The aim is to find, by calculation with r2SCAN in the unnamed plane-wave code, the share of S replaced by Te for which the mean nearest-neighbour distance of GeSeS (single layer) equals 2.4602 Å within 0.0090 Å. Calculations are available at 0, 25, 50, 75 and 100 % and at no other settings.

The first run, at 50 %, gives 2.5461 Å. This is too high. Since a single run does not show in which direction to move, a second run is made at 100 %. It gives 2.6497 Å. A straight line through the last two runs reaches the target at about 9 %. The nearest available setting is 0 %, which gives 2.4607 Å. Here the result agrees with the target of 2.4602 Å to within the tolerance, and the search closes after three runs.